**Selecting among crystals that contain gallium by Young's modulus**

The aim is to identify one of 10 crystals that contain gallium with a Young's modulus of 235 GPa, accurate to 9 GPa, and PBEsol calculations in the unnamed plane-wave code are carried out candidate by candidate. For each of the candidates, the formation energy has already been calculated in earlier work, and these values are collected in the table below.

```
candidate,structure,formation energy (eV/atom)
Mg2GaCuSe4,I-42m,-0.8069
Sc4AlGaIn4N10,Pm,-0.8396
Sc6Ga2O,Fm-3m,-1.0311
Ga2SiS,I-42d,-0.2706
GaInS3,R-3,-0.5781
Sc3AlGa2N6,C2/m,-1.1943
Ga2InBi2P,P3m1,0.0477
Ga2AsP,P3m1,-0.3446
GaBP2,Pmc2_1,-0.2563
GaInTeS2,Cc,-0.5167
```

Since earlier results for crystals that contain gallium show that those with a higher formation energy mostly have a lower Young's modulus, the formation energy of each candidate offered a guide to where its Young's modulus would lie.

The first calculation, for Sc3AlGa2N6, returns 336 GPa. Because the last value is too high, GaInS3 is chosen next for its higher formation energy of -0.5781 eV/atom, yielding 77 GPa. A straight line through the last two results puts the target at a formation energy of about -0.9540 eV/atom. Of the remaining candidates, Sc6Ga2O comes nearest with -1.0311 eV/atom, and it gives 123 GPa. Taken together, the results obtained so far and the rule that guided the search place the desired crystal at a formation energy between -1.1943 eV/atom and -1.0311 eV/atom, yet none of the untried candidates falls within that window. The closest value came from Sc3AlGa2N6, at 336 GPa.